Target: density of Y2TaNbO8 (P-4m2) equal to 5.531 g/cm³, tolerance 0.005 g/cm³. Variable: biaxial strain in the (100) plane. Method: PET-MAD-S 1.6. Program: UPET. Runs are available only at the following settings: -1.5, -1, -0.5 and 0 %.

At −1.5 %, the calculated value is 5.568 g/cm³. As stretching a crystal usually lowers its density, a value that is too high indicates on which side to continue. The next run uses −1 % and yields 5.532 g/cm³. This value lies within the tolerance around the target of 5.531 g/cm³, so the search stops here.